Using UPET 0.3.1 with PET-OMAD-S, we screen 9 crystals of space group R3m one by one for a volume per atom of 29.5 Å³ within 0.6 Å³. Known values of mean atomic mass for all candidates are given below.

```json
[
  {"candidate": "Si5GeSn2", "mean atomic mass (u)": 56.31},
  {"candidate": "In4AsP3", "mean atomic mass (u)": 78.39},
  {"candidate": "MgCdSe2", "mean atomic mass (u)": 73.66},
  {"candidate": "SrTiO3", "mean atomic mass (u)": 36.70},
  {"candidate": "AlGaSbP", "mean atomic mass (u)": 62.36},
  {"candidate": "Al2Ga2InSb5", "mean atomic mass (u)": 91.70},
  {"candidate": "Sc4In3N7", "mean atomic mass (u)": 44.45},
  {"candidate": "Li4HgRh2Si", "mean atomic mass (u)": 57.78},
  {"candidate": "Ga7As3P4", "mean atomic mass (u)": 59.77}
]
```

Earlier results show that crystals of space group R3m with a higher mean atomic mass mostly have a larger volume per atom. The selection follows this trend.

Si5GeSn2 is tried first, with a volume per atom of 23.6 Å³. To raise the result, the next candidate has a higher mean atomic mass: In4AsP3 at 78.39 u, yielding 26.1 Å³. Since the value lies below the target, we turn to Al2Ga2InSb5, whose mean atomic mass is higher at 91.70 u. It gives 29.9 Å³. The search stops here: this is the crystal sought.